This brief searches 15 crystals that contain barium for a density of states near the Fermi level of 0.40 states/eV per atom within 0.03 states/eV per atom. Candidates are calculated one by one with WC in FLEUR. The crystal structures had been relaxed beforehand with PBEsol.

Known values of mean atomic mass for all candidates are as follows.

```
candidate,mean atomic mass (u)
BaPtSn (P-6m2),150.37
BaNb2PbO6 (Fm-3m),62.63
BaCo2As2 (I4/mmm),81.01
BaCd (CsCl type),124.87
BaSi2 (CdI2 type),64.50
BaSi2 (P6/mmm),64.50
BaZn2P2 (I4/mmm),66.01
BaRu2As2 (I4/mmm),97.86
BaSrNb2O6 (Fm-3m),50.68
BaPtGe (P-6m2),135.01
Ba2TiTaO6 (P4/mmm),59.95
BaTaO3 (cubic perovskite),73.26
BaFe2P2 (I4/mmm),62.19
BaPtSb (P-6m2),151.39
BaIr2P2 (I4/mmm),116.74
```

Earlier results suggest that, within crystals that contain barium, the density of states near the Fermi level is mostly higher where the mean atomic mass is higher. This informs the next choice.

First comes BaPtSn. Its density of states near the Fermi level is 0.81 states/eV per atom.

As the value is above the target, BaRu2As2 is chosen next for its lower mean atomic mass of 97.86 u. It yields 0.35 states/eV per atom.

Too low, so the search moves to a higher mean atomic mass and takes BaIr2P2, with 116.74 u. The result is 0.52 states/eV per atom.

Search closed without a match. On the results so far and the rule guiding the search, the wanted crystal should have a mean atomic mass between 97.86 u and 116.74 u, but none of the untried candidates falls within that range. The nearest result was that of BaRu2As2, at 0.35 states/eV per atom.